We sought the biaxial strain in the (010) plane at which the density of Si3Ge2SnC2 (Cm) reaches 4.62 g/cm³, within 0.01 g/cm³, using PBE calculations in GPAW 26.7.0. Within this study, runs can be made at -1, -0.5, 0, +0.5 and +1 % and at no other setting.

Our initial setting of 0 % gives 4.71 g/cm³.

At this stage the result was too high. It is known that stretching a crystal usually lowers its density, so +1 % was chosen next, giving 4.63 g/cm³. The result agrees with the target of 4.62 g/cm³ within the tolerance, so the search stopped here.